For LiTa2AgO6 (Cmmm), which pressure gives a band gap of 1.58 eV? Within 0.01 eV is close enough. Calculations with RPBE in SIESTA will tell. The geometries come from an earlier relaxation with PBE. Runs are only possible at 0, 3, 6 and 12 GPa.

The first run is at 0 GPa. It gives 1.66 eV.

The first setting was the outermost one available. Its value was too high. So the remaining choices all lie on one side. We try 6 GPa next and obtain 1.51 eV.

A straight line through the last two runs reaches the target at about 3.2 GPa. The nearest setting available is 3 GPa. It gives 1.58 eV.

This meets the target of 1.58 eV. We stop here.